Work function across films with (11-20) faces that contain germanium: finding a suitable candidate

We look among 13 films with (11-20) faces that contain germanium for one with a work function of 3.75 eV, to within 0.03 eV. Each candidate is calculated separately with PBE in GPAW.

The table below lists the mean nearest-neighbour distance of each candidate, taken from earlier calculations.

| candidate | crystal structure | film | mean nearest-neighbour distance (Å) |
|---|---|---|---|
| SiGe4C3(11-20) | P3m1 | 6.7 Å | 1.943 |
| GeBi(11-20) | – | 9 Å, Ge at the surface | 2.669 |
| SiGeC(11-20) | P3m1 | 6.7 Å | 1.923 |
| Si2Ge3C3(11-20) | P3m1 | 4.9 Å | 1.904 |
| Ge3C(11-20) | P3m1 | 3.6 Å | 2.029 |
| Si2Ge3Pb(11-20) | P3m1 | 6.2 Å | 2.475 |
| RhGe(11-20) | wurtzite | 7.4 Å | 2.384 |
| GeC(11-20) | R-3m | 9.8 Å | 1.740 |
| SrAlGe(11-20) | P-6m2 | 8.7 Å | 2.793 |
| SrLaGe4(11-20) | – | 8 Å, La at the surface | 2.777 |
| LaAl2Ge2(11-20) | P-3m1 | 6.5 Å | 2.663 |
| AuGe2SbTe5(11-20) | P3m1 | 8.5 Å | 2.757 |
| Ti3Pt3SiGe2(11-20) | P3m1 | 4.2 Å | 2.463 |

Earlier results for films with (11-20) faces that contain germanium show that those with a larger mean nearest-neighbour distance mostly have a smaller work function. We use this to guide the choice of the next candidate.

Starting with SiGe4C3(11-20), we obtain 4.54 eV.

That is above the target, so the next candidate should have a larger mean nearest-neighbour distance: SrAlGe(11-20), whose mean nearest-neighbour distance is 2.793 Å. It gives 3.73 eV.

This crystal meets the target of 3.75 eV within the tolerance, so it is the one we were looking for, found after two runs.